Which of 9 crystals that contain zinc reaches a band gap of 2.2 eV, within 0.1 eV? We compute candidates one by one using PBE in GPAW 26.7.0. Before these calculations, another method, r2SCAN, relaxes the crystal structures.

The mean atomic mass is already known for every candidate:

```
candidate        structure  mean atomic mass (u)
Zn3Be2HgS6            P3m1                    51
ZnPbS2                P4mm                    84
MgZn2          cubic Laves                    52
Mg3Zn2BeCd2S8         Cmm2                    43
MgZnO2                C2/m                    30
Mg3Zn3Cd2S8           Cmm2                    47
ZnCdTe2             P4/mmm                   108
ZnCd4Se2S3            Imm2                    77
Sc3Zn2InO8            R-3m                    36
```

For crystals that contain zinc, earlier results link a higher mean atomic mass to a smaller band gap in most cases. That guides which candidate comes next.

The calculation for Mg3Zn2BeCd2S8, our first pick, gives 2.4 eV.

We need a lower value and turn to Zn3Be2HgS6, with a higher mean atomic mass of 51 u. It returns 1.0 eV.

We fit a straight line to the last two results and find a mean atomic mass of about 44 u. Among the rest, Mg3Zn3Cd2S8 (47 u) is nearest. It gives 2.2 eV.

That settles it. This crystal is the one sought, found after three runs.